Among 10 crystals of four elements, a crystal with an effective hole mass of 3.027 mₑ ± 0.100 mₑ is sought. Candidates are calculated one by one with optB86b-vdW in VASP. Structures: relaxed with PBE prior to the calculations reported here.

The candidates and their band gap, taken from earlier calculations:

```
candidate    structure  band gap (eV)
PbSbPO6           P312            2.5
PbSbAsO6          P312            2.0
HfTi2Pb3O9       P-3m1            2.1
NaScHf2O6        I-42m            3.1
BaMgTeS            R3m            1.7
HfZn2GeO6           R3            2.8
HfZn2SiO6           R3            3.3
Li2TaNbS6           R3            0.8
Zn8Te3Se2S3         Pm            0.8
Pb4Te2SeS         Pmm2            0.5
```

Among crystals of four elements, a larger band gap mostly goes with a larger effective hole mass, according to earlier results. The choice of the next candidate follows this trend.

The search begins with PbSbPO6, for which the calculated effective hole mass is 0.690 mₑ. Since the result falls short of the target, the search turns to HfZn2SiO6, whose band gap is larger, at 3.3 eV. Its result is 3.056 mₑ. This meets the target within the tolerance, and the search among the crystals ends here.